### Mean nearest-neighbour distance of Sn (diamond) as a function of pressure

Question: at which pressure does the mean nearest-neighbour distance of Sn (diamond) reach 2.785 Å, within 0.005 Å? We answer this with PET-OMAD-S calculations in UPET 0.3.1. Runs can be done at 0, 2, 4 and 6 GPa and nowhere else. Any answer has to come from one of these settings.

Run 1 is at 0 GPa and gives 2.827 Å.

So far the result is too high. From physics, pressure usually brings the atoms closer together. The next setting is chosen on the side this points to. 2 GPa gives 2.784 Å. That is within the tolerance of the target. The search ends here.